The question: which of 12 crystals of space group P4/mmm has a Fermi velocity of 2.59 ×10⁵ m/s, within 0.20 ×10⁵ m/s? The Fermi velocity is calculated with PBEsol in VASP, one candidate at a time.

The mean nearest-neighbour distance of every candidate is known from earlier calculations. Here they are.

| candidate | mean nearest-neighbour distance (Å) |
|---|---|
| Al3Mo | 2.75 |
| LiAsSe2 | 2.63 |
| Sc2AlCo | 2.75 |
| AlSnTe2 | 3.02 |
| CoSi2 | 2.34 |
| SrMg2Pb | 3.28 |
| InAu2Sb | 3.00 |
| NaSn | 3.19 |
| NbCo2Rh | 2.60 |
| Ti2NiRh | 2.60 |
| MnHg | 2.82 |
| TiVFe2 | 2.47 |

For crystals of space group P4/mmm, mean nearest-neighbour distance and Fermi velocity tend to rise together. A larger mean nearest-neighbour distance mostly means a higher Fermi velocity. This trend steers the search.

We start with MnHg. The result is 3.83 ×10⁵ m/s. The result is too high. Al3Mo has a smaller mean nearest-neighbour distance, namely 2.75 Å. It comes out at 5.49 ×10⁵ m/s. The result for Al3Mo moved away from the target, against the rule of thumb. So the mean nearest-neighbour distance is not all that counts. The search continues. We are above the target. We pick a crystal with a smaller mean nearest-neighbour distance. That is TiVFe2, with 2.47 Å, and it gives 2.49 ×10⁵ m/s. This is the crystal we wanted. No further candidates are needed.